**Choice of pressure for a set lattice parameter c of WMoN (R3m)**

The question is at which pressure the lattice parameter c of WMoN (R3m) reaches 15.04 Å, within 0.01 Å. Calculations with SevenNet-l3i5 in SevenNet answer it. The permitted settings are 0, 1.5, 3, 4.5 and 6 GPa. Runs at other settings are not possible.

At 0 GPa the result is 15.09 Å. The value so far is too high. It is known that pressure usually shortens the lattice parameters. The next setting is chosen on the side this points to. That setting is 1.5 GPa. It gives 15.07 Å. The value moved toward the target without reaching it. The next setting is 4.5 GPa. It yields 15.01 Å. By a linear estimate, the target lies near 3.0 GPa. The next run uses 3 GPa, which is nearest. It gives 15.04 Å. This value counts as a match for the target of 15.04 Å. The search ends here.